Calculations with r2SCAN+rVV10 in the unnamed code were used to find the pressure that brings the lattice parameter a of PtWSe2S2 (C2/m) to 12.33 Å within 0.03 Å. The computed settings are restricted to 0, 1, 2 and 3 GPa.

A first run was made at 0 GPa. It gives 12.56 Å. It is known that pressure usually shortens the lattice parameters. As the value so far is too high, the next run used 1 GPa and yielded 12.34 Å. The result agrees with the target of 12.33 Å within the tolerance, so no further runs were made.